A target volume per atom among crystals that contain niobium

The workflow calculates the volume per atom of 12 crystals that contain niobium, one at a time. It stops when a result lies within 0.5 Å³ of 21.1 Å³. The calculations use PBE+D3(BJ) in GPAW 26.7.0. Each candidate's mean atomic mass is available before the search starts. The values are as follows.

| candidate | mean atomic mass (u) |
|---|---|
| NbAsTe2Se2 (P-6m2) | 96.8 |
| NbReS4 (P-3m1) | 67.9 |
| NbPC2 (P6_3mc) | 37.0 |
| TiNbMo2S8 (P3m1) | 49.1 |
| NbMoO4 (Cm) | 42.1 |
| NbBiC2 (P3m1) | 81.5 |
| NbPtTe4 (P2/m) | 133.1 |
| HfNb3S8 (C2/m) | 59.5 |
| NbSbS4 (P-6m2) | 57.2 |
| Nb3WTeSe7 (P3m1) | 95.2 |
| Nb2TeS3 (P3m1) | 68.3 |
| NbW3SeS7 (Pm) | 79.0 |

Earlier results cover crystals that contain niobium. They show that a higher mean atomic mass mostly comes with a larger volume per atom. The workflow uses this to pick candidates.

The first candidate is NbMoO4. Its volume per atom comes out as 11.8 Å³. This result is too low. The next candidate therefore has a higher mean atomic mass. It is NbAsTe2Se2, with a mean atomic mass of 96.8 u. Its result is 23.5 Å³. A linear estimate from the last two results points to a mean atomic mass of about 85.6 u. The closest remaining candidate is NbBiC2, with 81.5 u. Its result is 17.0 Å³. Fitting a straight line to the last two results gives a mean atomic mass of about 91.2 u. Of the candidates left, Nb3WTeSe7 is closest, with 95.2 u. It yields 21.3 Å³. This crystal is the one that was looked for. The search ends here.